Using PBEsol+D3(BJ) in Quantum ESPRESSO 7.5, we go through 10 crystals of three elements one at a time, looking for a minimum direct gap of 1.160 eV within 0.060 eV. Before these calculations, the crystal structures were relaxed with a different method, PBEsol. The mean atomic mass is already known for every candidate, as listed below.

```
candidate  structure  mean atomic mass (u)
MgZn3S4         P3m1                  43.6
Mg6ZnS7         R-3m                  31.1
GaAl3As4         R3m                  56.3
Cd3SeS2         P3m1                  80.1
Cd3PbS4         Amm2                  84.1
Mg2TeSe          R3m                  63.8
Zn7Se3S4         R3m                  58.8
ZnCd2S3         Imm2                  64.4
Zn2TeSe          R3m                  84.3
Al6As5P         P3m1                  47.3
```

For crystals of three elements, earlier results suggest a simple rule: a higher mean atomic mass mostly means a smaller minimum direct gap. We follow it here.

First up is Zn2TeSe, with a minimum direct gap of 0.506 eV. Too low, so we move to a lower mean atomic mass and try ZnCd2S3 (64.4 u), which gives 1.197 eV. Close enough to 1.160 eV. This crystal is the one we were after.